We seek the thickness of a film with (10-10) faces that brings the electron affinity of AlN (P6_3/mmc) to 2.83 eV. The tolerance is 0.01 eV. Calculations use PBE in CP2K. Calculations are available only at 8.6, 11.4, 14.3 and 17.2 Å.

We start at 14.3 Å. This gives 2.67 eV.

Too low so far. With one run, the way is unclear. We test 11.4 Å, which gives 2.72 eV.

Still short of the target. A run further on, at 8.6 Å, yields 2.83 eV.

The tolerance is met, and the search ends here.